Finding the strain along [1-100] under uniaxial stress that gives SnTeSe (P3m1) a chosen mean nearest-neighbour distance

At which strain along [1-100] under uniaxial stress does the mean nearest-neighbour distance of SnTeSe (P3m1) come to 2.880 Å, within 0.001 Å? The following runs with PBE+D3(BJ) in VASP 6.6.1 settle this. Only the settings -2.25, -1.5, -0.75 and 0 % can be used for runs.

A first run at 0 % yields 2.891 Å. The next run uses -1.5 %. It was chosen because the value so far is too high and because stretching a crystal usually moves its atoms apart. The result is 2.880 Å. The result is within the tolerance, which ends the search.